We want the biaxial strain in the (0001) plane that brings the minimum direct gap of YOF (R-3m) to 4.94 eV. A deviation of up to 0.01 eV is accepted. The runs use PBE, in VASP 6.6.1. Structural relaxation was done first, with PBEsol, not with the method used for the values here. Only a fixed set of settings is allowed: -2.4, -1.2, 0, +1.2 and +2.4 %.

The first run is at 0 %. It gives 5.06 eV.

That is too high. A second point is needed to see the trend. At +2.4 % the value is 4.94 eV.

That is close enough to 4.94 eV. The search stops after two runs.